The goal is the biaxial strain in the (001) plane that brings the c-axis product of resistivity and mean free path of Nb (bcc) to 3.815 ×10⁻¹⁶ Ω m², within 0.009 ×10⁻¹⁶ Ω m². We calculate with optB86b-vdW in VASP. All structures use geometries that PBEsol relaxed beforehand. Runs exist only at the following settings: -1.5, -0.75, +0.75 and +1.5 %.

Starting at +1.5 %, the calculation gives 3.761 ×10⁻¹⁶ Ω m². A value that is too low at the outermost setting leaves only one direction open. The search therefore tries +0.75 % next and obtains 3.797 ×10⁻¹⁶ Ω m². The direction is right but the step is too small. A run further on, at −1.5 %, gives 3.861 ×10⁻¹⁶ Ω m². The runs at −1.5 % and +0.75 % enclose the target. A run at −0.75 %, between the two, yields 3.841 ×10⁻¹⁶ Ω m². No setting meets the target. The results at −0.75 % and +0.75 %, two neighbouring settings, bracket 3.815 ×10⁻¹⁶ Ω m², but neither lies within the tolerance. The closest is +0.75 %, with 3.797 ×10⁻¹⁶ Ω m², and a straight line between the two results reaches the target at about +0.14 %.

The table below gives each run in the sequence in which it took place.

| strain (%) | c-axis product of resistivity and mean free path (×10⁻¹⁶ Ω m²) |
|---|---|
| 1.5 | 3.761 |
| 0.75 | 3.797 |
| −1.5 | 3.861 |
| −0.75 | 3.841 |